Which of 15 films with (11-20) faces has an electron affinity of 3.8 eV, within 0.1 eV? We calculate the electron affinity one candidate at a time with LDA in GPAW. Structural relaxation was done separately, with PBEsol.

Earlier calculations give the band gap of each candidate, listed below.

| candidate | crystal structure | film | band gap (eV) |
|---|---|---|---|
| CdO(11-20) | wurtzite | 9.1 Å | 0.533 |
| AlP(11-20) | wurtzite | 13.5 Å | 1.644 |
| Al2GaAs3(11-20) | P3m1 | 8.0 Å | 1.050 |
| InAuTe2(11-20) | P3m1 | 4.5 Å | 1.409 |
| K2PtC2(11-20) | – | 10 Å, K at the surface | 0.587 |
| Na4H2BrCl(11-20) | – | 7 Å, Br at the surface | 3.179 |
| AlGaInP3(11-20) | P3m1 | 5.9 Å | 0.503 |
| GaInSb2(11-20) | P3m1 | 8.9 Å | 0.894 |
| Al3AsP2(11-20) | P3m1 | 9.8 Å | 0.821 |
| AlGaInSb3(11-20) | P3m1 | 8.9 Å | 0.688 |
| CaLiGaAs2(11-20) | P3m1 | 8.3 Å | 0.547 |
| GeSn(11-20) | P3m1 | 4.3 Å, H-capped | 1.466 |
| Al2GaSbAs2(11-20) | P3m1 | 8.3 Å | 0.826 |
| Ga2In2Sb3As(11-20) | – | 9 Å, As at the surface | 1.047 |
| Ga2AsP(11-20) | R3m | 5.9 Å | 0.212 |

Guiding the search is a trend seen earlier in films with (11-20) faces, whose members with a larger band gap mostly show a smaller electron affinity.

1. We start with K2PtC2(11-20), which gives 2.0 eV.
2. The value lies below the target. Next is Ga2AsP(11-20), whose band gap of 0.212 eV is smaller, and it gives 5.2 eV.
3. A linear estimate based on the last two results gives a band gap of about 0.376 eV. Of the remaining crystals, AlGaInP3(11-20) is closest at 0.503 eV, and its result is 5.1 eV.
4. With the result too high, we turn to CaLiGaAs2(11-20), which has a larger band gap (0.547 eV). Result: 3.8 eV.

After four runs, CaLiGaAs2(11-20) gives 3.8 eV, which meets the target of 3.8 eV.